The question is which of 10 crystals that contain nitrogen reaches a density of states near the Fermi level of 0.286 states/eV per atom, within 0.008 states/eV per atom. Candidates are calculated one after another using MS-PBEl in VASP.

Mean nearest-neighbour distance of each candidate, from earlier calculations:

| candidate | mean nearest-neighbour distance (Å) |
|---|---|
| HfN (NiAs type) | 2.2597 |
| VMo2N3 (R32) | 2.1283 |
| Ta2RuCN2 (Pm) | 2.0301 |
| HfTiCN (R3m) | 2.2038 |
| TiN (P6_3/mmc) | 2.0299 |
| NbGaN2 (P3m1) | 1.9907 |
| ZrMoN2 (P-6m2) | 2.1935 |
| W3N2 (R-3m) | 2.1761 |
| NbVN2 (P3m1) | 1.9107 |
| ZrTiCN (R3m) | 2.2165 |

Among crystals that contain nitrogen, a larger mean nearest-neighbour distance has mostly gone with a lower density of states near the Fermi level in earlier results, so that guides which candidate to try. TiN is calculated first and gives 0.490 states/eV per atom. The value lies above the target. A larger mean nearest-neighbour distance is called for, and ZrTiCN, at 2.2165 Å, gives 0.290 states/eV per atom. Close enough to 0.286 states/eV per atom, so this crystal is the one looked for.